### Locating a wanted maximum zone-centre phonon frequency without LO shift among crystals of space group P4/mmm

The maximum zone-centre phonon frequency without LO shift of 10 crystals of space group P4/mmm is calculated one by one with PET-OMat-S in UPET until one comes within 10.0 cm⁻¹ of 145.9 cm⁻¹. For each candidate, the volume per atom is already known from earlier calculations and is given below.

| candidate | volume per atom (Å³) |
|---|---|
| Co2NiIrGe4 | 13.3 |
| Sr2ZnOsO6 | 13.1 |
| CsRbSn2Cl6 | 35.5 |
| La2CuPd | 24.7 |
| Co5NiRu2 | 11.6 |
| Al2CoPt | 13.2 |
| Co5NiCu2 | 11.1 |
| MnFePt6 | 15.0 |
| InPd2Sn | 18.6 |
| InAg2Au | 19.0 |

Since earlier results for crystals of space group P4/mmm show that those with a larger volume per atom mostly have a lower maximum zone-centre phonon frequency without LO shift, the volume per atom of each candidate offered a guide to where its maximum zone-centre phonon frequency without LO shift would lie. The search starts with La2CuPd, which gives a maximum zone-centre phonon frequency without LO shift of 109.2 cm⁻¹. This is too low, so a crystal with a smaller volume per atom is next: InAg2Au, whose volume per atom is 19.0 Å³. It gives 134.9 cm⁻¹. According to a straight line through the last two results, a volume per atom of about 16.6 Å³ should meet the target. The closest of the remaining crystals is MnFePt6, with 15.0 Å³, which gives 199.6 cm⁻¹. A straight line through the last two results puts the target at a volume per atom of about 18.3 Å³. Of the candidates left, InPd2Sn comes nearest (18.6 Å³), and it gives 147.2 cm⁻¹. This crystal is the one that was looked for, and the search ends after four runs.